Tuning the mean nearest-neighbour distance of Ba3ZrSn2O9 (P4/mmm) through the pressure

The mean nearest-neighbour distance of Ba3ZrSn2O9 (P4/mmm) depends on the pressure. We look for the pressure that gives 2.2134 Å, within 0.0020 Å. For this we run PBEsol calculations in VASP. The calculations can be done only at 0, 2, 4, 6 and 8 GPa.

The first run is at 0 GPa. It gives 2.2407 Å.

The result so far is too high. We know that pressure usually brings the atoms closer together. So the next run uses 2 GPa. It gives 2.2314 Å.

Draw a straight line through the last two results. It meets the target near 5.9 GPa. The closest setting we can use is 6 GPa, which gives 2.2144 Å.

The value lies within the tolerance. We stop after three runs.